Finding the share of Al replaced by In that gives AlSiCN (P3m1) a wanted mean nearest-neighbour distance

At which share of Al replaced by In does the mean nearest-neighbour distance of AlSiCN (P3m1) reach 1.8753 Å, within 0.0020 Å? We answer this with HSE06 calculations in VASP. Keep in mind that runs can be done at 0, 33.3, 66.7 and 100 % and nowhere in between.

At 33.3 %, the first result is 1.8594 Å. The value is too low. With only one run we cannot yet tell which direction raises it, so a second run follows at 66.7 %: 1.8753 Å. The result is within the tolerance, so no more runs are needed. The search took two runs.